Target: a band gap of 1.224 eV, within 0.100 eV, among 16 crystals of space group Pmm2. Candidates are run one by one with HSE06@PBE in GPAW 26.7.0. Before these calculations, each structure was relaxed with PBEsol. Each candidate's mean atomic mass is known beforehand, as listed below.

| candidate | mean atomic mass (u) |
|---|---|
| NbSn2BiO6 | 63.5 |
| BaSrZr2O6 | 50.3 |
| CsLiTa2O6 | 59.8 |
| La2HSe2I | 93.9 |
| HfSi2Ge3Sn2O16 | 39.4 |
| BaZr2PbO6 | 62.3 |
| Hf3Si2Ge2SnO16 | 46.3 |
| Ga3As2P | 65.0 |
| Al2GaInN4 | 36.8 |
| Sr2HfPbO6 | 65.7 |
| Zr2SiGeO8 | 34.3 |
| Cd6Te2SeS3 | 92.1 |
| Ca2ZrSnO6 | 38.6 |
| ZnBeCd2Se4 | 76.9 |
| Cd4Te3Se | 113.9 |
| MgZn5Te6 | 93.1 |

Earlier results show a pattern for crystals of space group Pmm2. Those with a higher mean atomic mass mostly have a smaller band gap, which guides the next pick.

1. MgZn5Te6 is run first and yields 2.281 eV.
2. Too high, so next is Cd4Te3Se, with its higher mean atomic mass (113.9 u). It comes out at 1.274 eV.

This is the crystal that was sought, and the search ends.